Which of 10 crystals that contain aluminium reaches a formation energy of -0.47 eV/atom, within 0.03 eV/atom? To answer this, I computed the formation energy of one candidate at a time with PBE+D3(BJ) in SIESTA. From earlier calculations, I compiled the mean nearest-neighbour distance of all candidates, as listed below.

| candidate | structure | mean nearest-neighbour distance (Å) |
|---|---|---|
| AlGaInSe2S | Cm | 2.45 |
| Al2In3Bi2As3 | R3m | 2.64 |
| Al3Ga3Sb4As2 | Cm | 2.56 |
| AlGa3In2As6 | P3m1 | 2.51 |
| AlInBi2 | F-43m | 2.82 |
| Al5Ga3SbP7 | Cm | 2.38 |
| AlAgS2 | P3m1 | 2.41 |
| AlAgS2 | I-42d | 2.34 |
| InAlSb2 | F-43m | 2.72 |
| LiAlSi2N4 | I-4 | 1.80 |

Earlier results for crystals that contain aluminium show that those with a larger mean nearest-neighbour distance mostly have a higher formation energy. I used this trend to guide the choice of candidates.

The search opened with AlInBi2, which yielded 0.13 eV/atom.

The value exceeds the target. I therefore chose a candidate with a smaller mean nearest-neighbour distance, namely AlGa3In2As6 (2.51 Å), and obtained -0.28 eV/atom.

Drawing a straight line through the two most recent points, I expect the target at a mean nearest-neighbour distance of roughly 2.37 Å. I therefore calculated Al5Ga3SbP7, whose mean nearest-neighbour distance of 2.38 Å is the closest left, and obtained -0.42 eV/atom.

A straight line through the last two results puts the target at a mean nearest-neighbour distance of about 2.33 Å. Of the remaining candidates, AlAgS2 (I-42d) comes closest, at 2.34 Å, and it gave -0.82 eV/atom.

The search did not yield a crystal with the target value of -0.47 eV/atom. From the trend in my results and the rule I followed, the mean nearest-neighbour distance of such a crystal should lie between 2.34 Å and 2.38 Å, but no candidate that I have not yet computed falls there. The closest was Al5Ga3SbP7, with -0.42 eV/atom.